## Finding the strain along [100] under uniaxial stress that gives Na2HgO2 (I4/mmm) a chosen minimum direct gap

What strain along [100] under uniaxial stress brings the minimum direct gap of Na2HgO2 (I4/mmm) to 4.023 eV? We accept anything within 0.005 eV and find it with GLLB-SC calculations in GPAW 26.7.0. The geometry of each crystal comes from an earlier relaxation with PBEsol. The settings we can run are -1.5, -1, -0.5 and 0 %, and those are the only ones available to us.

First we try 0 %. The result is 4.129 eV. Since the first run sat at one end of the range and its value was already too high, there is only one direction left to go. So we move to −0.5 %, which gives 4.094 eV. If we draw a straight line through the last two points, it hits the target near −1.51 %. So we run at −1.5 %, the closest available setting, and get 4.021 eV. That falls within the tolerance, so we are done.